Screening crystals that contain zinc for a target minimum direct gap

Using VASP with r2SCAN, the minimum direct gap is calculated for one of 8 crystals that contain zinc after another, until one comes within 0.090 eV of 1.495 eV. The crystal structures were relaxed with PBEsol before these calculations.

The table below gives the known mean atomic mass for each candidate.

\begin{tabular}{lrr}
\hline
candidate & structure & mean atomic mass (u) \\
\hline
Mg2ZnCdTe4 & P3m1 & 92.10 \\
Mg3ZnO4 & R-3m & 25.29 \\
CaZnSeS & R3m & 54.12 \\
Zn4PbS5 & R3m & 62.90 \\
Ca2ZnCl2O2 & I4/mmm & 35.49 \\
MgZnCd3Te5 & Cm & 106.49 \\
ZnCdSe2 & P3m1 & 83.93 \\
Zn3CdSe4 & P3m1 & 78.05 \\
\hline
\end{tabular}

The choice here is guided by earlier results for crystals that contain zinc, where a higher mean atomic mass has mostly come with a smaller minimum direct gap. Starting with CaZnSeS, the calculation gives 2.217 eV. That is too high, so the next candidate has a higher mean atomic mass: Zn3CdSe4, with 78.05 u. It gives 1.457 eV. This crystal is within the tolerance, and the search is complete.